**Screening crystals of space group R3m that contain sulfur for a target minimum direct gap**

The task is to find, among 14 crystals of space group R3m that contain sulfur, a crystal with a minimum direct gap of 1.913 eV. The tolerance is 0.090 eV. The calculations use r2SCAN in the unnamed code, one candidate at a time.

We already have the volume per atom of each candidate from earlier calculations. The values are as follows.

| candidate | volume per atom (Å³) |
|---|---|
| ScAgS2 | 20.85 |
| Zr4SeS7 | 24.21 |
| Zn5Te3S2 | 24.87 |
| Pb5Te2Se2S | 30.91 |
| Zn2Cd3Te3S2 | 28.53 |
| NbCu3Se3S | 22.16 |
| Be3CdTe2S2 | 21.21 |
| CuCSN | 16.96 |
| Zn5Cd2Te6S | 29.04 |
| AuCSN | 21.21 |
| Zn5Cd2S7 | 21.13 |
| Be3HgTe2S2 | 21.30 |
| Cd2Pb2TeS3 | 32.67 |
| AgCSN | 22.71 |

Earlier results for crystals of space group R3m that contain sulfur help here. In them, volume per atom and minimum direct gap mostly move in opposite directions. The choice of candidate follows from this.

1. The first candidate is Be3CdTe2S2. Its minimum direct gap comes out at 1.811 eV.
2. Since the result is too low, the next candidate has a smaller volume per atom. It is ScAgS2, whose volume per atom is 20.85 Å³. The calculation gives 2.278 eV.
3. Since the result is too high, the next candidate has a larger volume per atom. It is Zn5Cd2S7, whose volume per atom is 21.13 Å³. The calculation gives 1.964 eV.

This crystal meets the target within the tolerance. No further candidates are needed.